## Selection among crystals of space group Pmmm by density

We search 12 crystals of space group Pmmm for a density of 4.2 g/cm³, allowing a tolerance of 0.4 g/cm³. Each candidate is treated individually with CP2K at the PBE level. The following table gives the known mean atomic mass for all candidates.

| candidate | mean atomic mass (u) |
|---|---|
| TiTaRe2 | 150 |
| Al4NiCu2Ru | 49 |
| CsPbICl2 | 108 |
| Ti2CdSi | 59 |
| Pd3Pt3Si2 | 120 |
| ZnAl6Pd | 42 |
| RuWO4 | 58 |
| PdPtTe2 | 139 |
| ZrHf2MoSi4 | 82 |
| Ti4TaNbAl9Mo | 50 |
| NaLaSi4 | 46 |
| Zr2TaVSi4 | 66 |

The choice of the next candidate is informed by earlier results for crystals of space group Pmmm, in which the density tends to be higher where the mean atomic mass is higher. The initial candidate, TiTaRe2, returns a density of 15.9 g/cm³. With the result too high, ZnAl6Pd is selected for its lower mean atomic mass (42 u). Its calculated value is 4.4 g/cm³. With this result, the desired crystal has been found after two runs in total.